### Finding a target minimum optical phonon frequency for MgGeN2 (R3m) by varying the biaxial strain in the (0001) plane

Our question is simple to state: what biaxial strain in the (0001) plane brings the minimum optical phonon frequency of MgGeN2 (R3m) to 159.09 cm⁻¹, to within 0.60 cm⁻¹? Calculations with PBE in Quantum ESPRESSO 7.5 will tell us. Runs are available at -2, -1, 0, +1 and +2 % and at no other settings.

To begin, we try 0 %. The result is 154.43 cm⁻¹. The value is below the target, but a single run does not show the direction. A second run at −2 % gives 147.99 cm⁻¹. A straight line through the last two runs reaches the target at about +1.4 %. The nearest available setting is +1 %, which gives 156.90 cm⁻¹. The straight line through our last two points crosses the target near +1.7 %. Running at +2 %, the closest setting, gives 159.18 cm⁻¹. This lies within the tolerance, so we are done.